Which of 12 crystals of space group P3m1 has an elastic constant C33 of 84.07 GPa, to within 10.00 GPa? The elastic constant C33 is obtained candidate by candidate from PET-OMat-S calculations in UPET 0.3.1. Earlier calculations give the mean nearest-neighbour distance of each candidate, as listed in the following table.

```
candidate  mean nearest-neighbour distance (Å)
RuWN2                                   2.0042
Hg4Se3S                                 2.6699
Ta3NbN2                                 2.1860
CoRu6Mo3                                2.6445
In3BSbP3                                2.4516
In2Cu2Au                                2.6334
ZrHfRuN3                                2.2020
SrAlCdSi2                               2.7309
CdSnSbN                                 2.3394
FeNiPt                                  2.5429
ZnCuS2                                  2.2976
BeCd2Te3                                2.6593
```

Earlier calculations on crystals of space group P3m1 indicate that mean nearest-neighbour distance and elastic constant C33 mostly move in opposite directions: a larger mean nearest-neighbour distance usually accompanies a lower elastic constant C33. The candidates are chosen accordingly.

The initial calculation, for Hg4Se3S, yields 70.48 GPa. As the result falls short of the target, the next candidate has a smaller mean nearest-neighbour distance. This is CoRu6Mo3, at 2.6445 Å, which gives 442.82 GPa. Since the result is too high, BeCd2Te3 is chosen next for its larger mean nearest-neighbour distance (2.6593 Å). Its calculation yields 80.55 GPa. This crystal thus meets the target of 84.07 GPa within the tolerance and ends the search after three runs.